Locating a crystal of required band gap among films that contain magnesium

The task is to find, among 11 films that contain magnesium, one with a band gap of 1.674 eV ± 0.100 eV. The candidates are calculated one after another with r2SCAN in the unnamed plane-wave code.

For each candidate, the table lists the mean nearest-neighbour distance obtained in earlier calculations.

```
candidate,crystal structure,film,mean nearest-neighbour distance (Å)
BaMg2Ge2(100),I4/mmm,6.9 Å,2.8050
Mg2TaPt3(101),P4/mmm,11.1 Å,2.6938
MgZnSeS(11-20),P3m1,6.0 Å,2.3563
MgSe(11-20),wurtzite,10.6 Å,2.5268
MgGeO3(0001),R-3,4.6 Å,1.8896
Mg4Se3S(11-20),P-6m2,6.7 Å,2.5151
MgNbPt2(110),P4/mmm,4.0 Å,2.7051
Mg3ZnIn2(010),P-62m,14.9 Å,2.9594
MgZn2O3(010),Cmc2_1,17.0 Å,1.9327
MgHgTe2(110),I-42d,11.4 Å,2.7717
Mg5Zn2O7(110),–,"10 Å, Zn at the surface",2.0581
```

For films that contain magnesium, earlier results suggest that a larger mean nearest-neighbour distance usually comes with a smaller band gap, so the choice follows that trend.

The search begins with Mg3ZnIn2(010), and the result is 0.000 eV. Since the value falls short of the target, we turn to a crystal with a smaller mean nearest-neighbour distance, MgSe(11-20) (2.5268 Å). Its result is 3.497 eV. A linear estimate places the target near a mean nearest-neighbour distance of 2.7523 Å. The next candidate is MgHgTe2(110) (2.7717 Å), the closest of those remaining, with a result of 1.728 eV. The search ends here after three runs: this crystal meets the target.